Target: an effective hole mass of 0.43 mₑ, within 0.02 mₑ, from a pool of 12 crystals of space group P3m1. Each run covers one candidate, using PBEsol in Quantum ESPRESSO.

Earlier calculations give the minimum direct gap of each candidate, listed below.

```
candidate   minimum direct gap (eV)
Sc5In3N8                        0.9
Ga3In3AsP5                      0.6
Al3GaAs2P2                      1.3
ZnCd2S3                         1.1
Mg2HgTe3                        0.5
Al2BSbP2                        1.4
Si5GeC6                         3.0
YAlGa2N4                        2.0
Mg3ZnSe4                        1.9
AlGa3In2P6                      0.8
Si5SnC6                         2.5
Mg4TeSe3                        1.6
```

For crystals of space group P3m1, earlier results mostly pair a larger minimum direct gap with a larger effective hole mass. Candidates are picked with this in mind.

First up is Si5GeC6: 0.60 mₑ. Above target, so we choose a smaller minimum direct gap. Si5SnC6 (2.5 eV) gives 0.61 mₑ. This run on Si5SnC6 went the wrong way, showing that minimum direct gap is not the only factor. We continue the search. With the result too high, we turn to Mg3ZnSe4, which has a smaller minimum direct gap (1.9 eV). Result: 0.42 mₑ. The search is therefore over: this crystal meets 0.43 mₑ.